The question was at which share of B replaced by Al the band gap of GaBP2 (R3m) reaches 1.23 eV, to within 0.06 eV. I've tried to answer it with PBE calculations in the unnamed code. I should mention that I'm limited to 0, 33.3, 66.7 and 100 %, and runs at any other setting aren't possible.

The first run, at 0 %, gave 0.48 eV.
The opening run took the setting at one limit of the range and fell short. Every remaining candidate therefore lay on one side, and 66.7 % came next, giving 1.22 eV.
That falls within the tolerance, so no further runs were needed.